This section describes a search: at which biaxial strain in the (001) plane does the volume per atom of Al2Ga2InAs5 (Cm) come to 24.45 Å³, within 0.06 Å³? The calculations were done with PBE, using VASP. Only the settings -2, -1, 0, +1 and +2 % can be computed, and the search is restricted to these values.

At 0 %, the first calculation gives 24.72 Å³. The result so far is too high, and stretching a crystal usually gives it more volume. On that basis the search continues with -2 %, which returns 24.10 Å³. The last two points, joined by a straight line, suggest about -0.9 %. We take the nearest available setting, -1 %, which gives 24.41 Å³. Since this is within the tolerance, we stop here.

The runs discussed above are listed in the table that follows, in the order they were performed.

| strain (%) | volume per atom (Å³) |
|---|---|
| 0 | 24.72 |
| -2 | 24.10 |
| -1 | 24.41 |